Target: a minimum direct gap of 4.2 eV, within 0.1 eV, among 11 crystals that contain vanadium. Candidates are computed in turn with PBE in CP2K 2026.2. The geometries used here were relaxed with r2SCAN beforehand. Known mean atomic mass of the candidates:

```
candidate,structure,mean atomic mass (u)
TaNb2VO10,Amm2,41.3
K3VO4,I-42m,29.0
Na3VO4,I-42m,23.0
TaNb2VO10,Pm,41.3
VCu3O4,I-42m,38.2
Ta2NbVO10,Pm,47.6
Ta3VO10,Pm,53.8
TaVO5,Pm,44.6
NbVO5,Cm,32.0
V2Zn3O8,Cmce,32.8
Ta3VO10,Amm2,53.8
```

For crystals that contain vanadium, earlier results suggest that the minimum direct gap is mostly smaller where the mean atomic mass is higher, so the choice follows the mean atomic mass. Starting with TaVO5, the calculated minimum direct gap is 1.5 eV. Since the result falls short of the target, the next candidate is chosen with a lower mean atomic mass. This is Na3VO4, with a mean atomic mass of 23.0 u, and its calculation yields 4.1 eV. With this result the search has found its crystal, after two runs.